### A search over the biaxial strain in the (001) plane for the volume per atom of CaF2 (rutile)

Using PW91 as run in SIESTA, calculations are performed for CaF2 (rutile) at several values of the biaxial strain in the (001) plane until its volume per atom lies within 0.040 Å³ of 16.380 Å³. Only the settings 0, +1.2, +2.4 and +3.6 % are available for the runs.

Starting at +3.6 %, the calculation returns 16.898 Å³. Stretching a crystal usually gives it more volume, as is known from physics. With the current value too high, this fixes the side on which the next setting lies, and +2.4 % was therefore run. Its result was 16.641 Å³.

The last two runs define a straight line that crosses the target at about +1.2 %. Of the available settings, +1.2 % is closest, and it yields 16.398 Å³. The value now agrees with the target of 16.380 Å³ within the tolerance, and the search is complete after three runs.